Which of these 12 crystals of space group P4/mmm has a Debye temperature of 765 K, within 20 K? We calculate the Debye temperature for one candidate at a time, using PET-OMAD-S in UPET 0.3.1. Here is the mean atomic mass of each candidate, which is already known:

```
candidate   mean atomic mass (u)
CsAu4Se3                   144.7
Cs2CdPbBr6                 106.5
Mg4GePb                     62.8
Cs2YAgI6                   122.4
Ba2TeS                     108.6
ZnPtTeSe                   116.8
TiAl2Ag                     52.4
TaNbN2                      75.5
BaCaS2                      60.4
WMoSi4                      65.4
Al2CuRh                     55.1
ScZrN2                      41.0
```

Earlier results for crystals of space group P4/mmm show that those with a higher mean atomic mass mostly have a lower Debye temperature. We use this to guide our choice. First we calculate CsAu4Se3 and get a Debye temperature of 117 K. Too low. So we look for a lower mean atomic mass and choose ScZrN2, at 41.0 u. Its result is 775 K. This crystal meets the target of 765 K, so no more candidates need to be checked. In total the search took two runs.